## Determination of the pressure that sets the maximum zone-centre vibration frequency of MnSe (rock salt)

Calculations with PET-OMat-S in UPET determine which pressure brings the maximum zone-centre vibration frequency of MnSe (rock salt) to 200.32 cm⁻¹, within 1.00 cm⁻¹. The available settings are restricted to 0, 2, 4 and 6 GPa.

The first run, at 4 GPa, gives 185.95 cm⁻¹. This is below the target. One run does not show which direction raises the value, so a second run is made at 2 GPa. It gives 173.81 cm⁻¹. The last two runs define a straight line that meets the target at about 6.4 GPa. At 6 GPa, the nearest setting available, the result is 200.31 cm⁻¹. This meets the target of 200.32 cm⁻¹ within the tolerance, and the search is complete after three runs.